# The maximum zone-centre phonon frequency without LO shift of crystals of three elements and the choice of a suitable crystal

Using PBE in Quantum ESPRESSO 7.5, the maximum zone-centre phonon frequency without LO shift is calculated for one candidate after another, in order to find which of 13 crystals of three elements reaches 234 cm⁻¹ within 20 cm⁻¹. For each candidate, the already known mean atomic mass is listed below.

```
candidate,structure,mean atomic mass (u)
MgCd2Se3,P3m1,81
PbZrO3,Amm2,69
HfNbC2,P4/mmm,74
MgCu2Te2,P-4m2,81
RbVCl3,P6_3/mmc,49
Ca3PbF8,Pm-3m,40
Cs3BrCl2,Immm,92
GaCuO2,P6_3/mmc,41
ZrCoAs,half-Heusler,75
Al3BAs4,P-43m,49
Cs2HF,R-3m,71
Al2CoRu,P4/mmm,53
AlCuRu,half-Heusler,64
```

Among crystals of three elements, the maximum zone-centre phonon frequency without LO shift has in earlier results mostly fallen as the mean atomic mass rises, and the search is guided accordingly. The first candidate is Cs3BrCl2, whose maximum zone-centre phonon frequency without LO shift comes out as 106 cm⁻¹. The value is too low. Taking MgCu2Te2 next, whose mean atomic mass is 81 u and thus lower, gives 245 cm⁻¹. This lies within the tolerance, and the crystal is accordingly the one sought.